The task is to pick out, among 10 crystals that contain vanadium, one with a minimum direct gap of 2.788 eV, within 0.100 eV. Each candidate is calculated in turn with HSE06 in VASP 6.6.1. The geometry of each crystal came from an earlier relaxation with PBE+D3(BJ), a method other than the one used for the values here. The table below lists the mean atomic mass of each candidate, which is already known.

```
candidate  structure  mean atomic mass (u)
V2O5            Pmmn                    26
VOF3            Pnc2                    25
TaVSe5            Pm                    90
VSbC2            R3m                    49
V2O5            Cmcm                    26
VInP2I2           Pm                    80
TaVO5         P2_1/m                    45
TaVMo2O11        R3m                    40
ScVAs2Cl2         Pm                    53
V2O5             P-1                    26
```

The choice is guided by a trend seen in earlier results for crystals that contain vanadium: those with a higher mean atomic mass mostly have a smaller minimum direct gap.

The first candidate is TaVO5, and its minimum direct gap comes out at 3.641 eV.

Since the value is above the target, the search moves to a crystal with a higher mean atomic mass, namely ScVAs2Cl2 (53 u), which gives 1.082 eV.

Drawing a straight line through the two latest results suggests a mean atomic mass of roughly 48 u. The nearest remaining candidate is VSbC2, at 49 u, which yields 1.145 eV.

After three runs, the search ends without a match. Judging by the results gathered so far and the rule that steered the search, the crystal we are looking for should have its mean atomic mass somewhere between 45 u and 49 u, yet none of the candidates still untried falls in that window. The nearest result came from TaVO5, at 3.641 eV.